This entry follows a search among 10 crystals of space group R-3m for a minimum direct gap of 0.98 eV, to within 0.10 eV. Each candidate was calculated in turn with rSCAN in VASP 6.6.1. Be aware that the structures were not relaxed with the same method. The relaxation was done earlier with PBEsol.

We already know the mean atomic mass for all candidates, as shown below.

```
candidate  mean atomic mass (u)
AlCuO2                     30.6
Sc4GaN5                    32.0
YSc6N7                     32.6
Al4C3                      20.6
ScAlN2                     25.0
LiAlO2                     16.5
Ge3Sn3N8                   49.0
ZnGeN2                     41.5
CsTe2O6                    53.8
Na4AsF                     31.0
```

Earlier data on crystals of space group R-3m point the way here. Those with a higher mean atomic mass mostly show a smaller minimum direct gap. The search begins with CsTe2O6, which gives 0.57 eV. Below the target, so the search turns to a lower mean atomic mass. For Ge3Sn3N8, with a mean atomic mass of 49.0 u, the result is 0.92 eV. The search is finished: this is the crystal that was sought, found after two runs.